At which share of Sn replaced by Pb does Sn (I4_1/amd) reach a lattice parameter a of 6.103 Å, to within 0.020 Å? This is settled by r2SCAN calculations run in the unnamed code. Available settings for the runs: 0, 25, 50, 75 and 100 %, and no others.

First run at 25 %: 5.979 Å. Below target so far. To find out which way to go, the next run is at 75 % and gives 6.185 Å.

The target should fall at about 55 %, going by a straight line through the last two runs. 50 % is the nearest available choice and gives 6.096 Å. That meets the target: 50 % gives 6.096 Å, after three runs in total.